Here we search for the biaxial strain in the (111) plane that gives SnO2 (Pa-3) a band gap of 0.492 eV, to within 0.020 eV. The calculations are done with PBEsol, using SIESTA 5.4.2. Before these calculations, the crystal structures had been relaxed with PBE. It helps to know from the start that runs are possible only at -2, -1, 0, +1 and +2 % and at no setting in between.

As a starting point we choose −1 %, and the calculation gives 0.453 eV. This is too low. From one run alone we cannot tell which way to move, so a second run is made at +1 %. It gives 0.267 eV. That step moved us away from the target. So we turn around and try −2 %, on the other side, which gives 0.539 eV. Between −2 % and −1 % there is no further setting to try, and the target of 0.492 eV falls between their results. Since neither lies within the tolerance, no setting matches. Of the two, −1 % comes closest, giving 0.453 eV. Joining the two results by a straight line, we would reach the target at about −1.5 %.

The table below lists every run described above, in the order in which it was made.

| strain (%) | band gap (eV) |
|---|---|
| −1 | 0.453 |
| 1 | 0.267 |
| −2 | 0.539 |